At what pressure does the band gap of LiICl2 (R-3m) come to 1.388 eV, within 0.030 eV? Calculations with LDA in FLEUR MaX-R8.1 answer this. Before these calculations, the structures were relaxed with PBE+D3(BJ). Results are available solely for 0, 1.5, 3 and 4.5 GPa.

The first run, at 4.5 GPa, gives 0.807 eV. With the first run at the end of the range already too low, the remaining candidates lie on one side. Of these, 3 GPa comes next and gives 0.951 eV. Continuing in the same direction to 1.5 GPa gives 1.125 eV. By a straight line through the two latest runs, the target lies at about −0.8 GPa, so 0 GPa is next, giving 1.376 eV. This is within the tolerance of the target, and the search ends.